# Search among antimony-doped crystals for a wanted change in volume per atom

Calculations with PBE in VASP 6.6.1 were run one candidate at a time to find which of 10 antimony-doped crystals had a change in volume per atom of 1.2 %, within 0.1 %.

For each candidate, the distance to the site's neighbours was available from previous calculations. These values are listed here.

| candidate | crystal structure | defect | mean distance to neighbours (Å) |
|---|---|---|---|
| Pb6Te5Se | C2/m | Sb-doped, cell of 24 atoms | 3.1817 |
| Li6LaYBi4 | P2/m | Sb-doped, cell of 24 atoms | 3.0807 |
| PtBi2 | P31m | Sb-doped, cell of 27 atoms | 2.6638 |
| Ti2SnC | P6_3/mmc | Sb-doped, cell of 32 atoms | 3.0691 |
| FeTe2 | Pnnm | Sb-doped, cell of 24 atoms | 2.5833 |
| Si3Ge | R-3 | Sb-doped, cell of 32 atoms | 2.6555 |
| ZrHfAs2 | P-6m2 | Sb-doped, cell of 32 atoms | 2.9205 |
| SiGe3 | R3m | Sb-doped, cell of 28 atoms | 2.6767 |
| Sn2Pb3SeS4 | Cm | Sb-doped, cell of 30 atoms | 2.8782 |
| Si7C | Amm2 | Sb-doped, cell of 32 atoms | 2.6160 |

Earlier results for antimony-doped crystals showed that those with a larger distance to the site's neighbours mostly had a smaller change in volume per atom, and this guided the choice of candidates.

The first candidate was Sb-doped Si3Ge, whose change in volume per atom came out at 1.6 %. That was too high, so a crystal with a larger distance to the site's neighbours came next: Sb-doped SiGe3, whose distance to the site's neighbours was 2.6767 Å. It gave 2.8 %. Sb-doped SiGe3 did not follow the rule of thumb, and its result ended further from the target. The distance to the site's neighbours therefore did not fully decide the outcome, and we carried on. Because the last result was too high, Sb-doped ZrHfAs2, with a larger distance to the site's neighbours of 2.9205 Å, was calculated next and gave 1.2 %. With this result close enough to 1.2 %, the search among the crystals was complete.